# Finding the pressure that gives TiCu (P4/nmm) a chosen Fermi velocity

For TiCu (P4/nmm), the question is which pressure brings the Fermi velocity to 3.865 ×10⁵ m/s within 0.008 ×10⁵ m/s. Calculations with PBE in GPAW were used to find out. Only a fixed set of settings was available for the calculations, namely 0, 1.5, 3 and 6 GPa, so the answer has to be one of these.

A first run was made at 0 GPa, and the result is 3.779 ×10⁵ m/s. The first run used the setting at one end of the available range, and the value it gave was too low. This meant that only the settings on one side of it were left to try, so the next run used 3 GPa, which gave 3.860 ×10⁵ m/s. Since this is within the tolerance, the search stopped at this point, having taken two runs.